**A target density among crystals of four elements**

I look for a density of 4.64 g/cm³, within 0.20 g/cm³, among 13 crystals of four elements. The calculations are done with MS2 in VASP, one crystal at a time. The table below lists the mean atomic mass of each candidate, which is already known.

```
candidate,mean atomic mass (u)
Ca3Ag3SbP2 (P-6),69.7
Hg5Te2Se2S (Imm2),144.8
Sc8AlInN10 (P-1),32.1
CoCu2SnS4 (Fmm2),54.1
K2InBO4 (F-43m),33.5
Ba2MnMoO6 (Fm-3m),52.2
ZrHfCN (P4/mmm),73.9
BaZr2PbO6 (P4mm),62.3
Cd5HgTe3S3 (P3m1),103.5
TiMo2Si2C5 (R3m),35.6
Al2B2PN3 (Pmm2),18.6
GaInCdO4 (R3m),51.6
SrCaSn2O6 (P4/mmm),46.1
```

I rely on a pattern seen earlier for crystals of four elements: those with a higher mean atomic mass mostly show a higher density. To begin, I calculate GaInCdO4 and obtain a density of 6.71 g/cm³. The result is too high. The next candidate should have a lower mean atomic mass, so I take Sc8AlInN10, with 32.1 u, and obtain 4.72 g/cm³. That is within the tolerance, so this is the crystal I was looking for.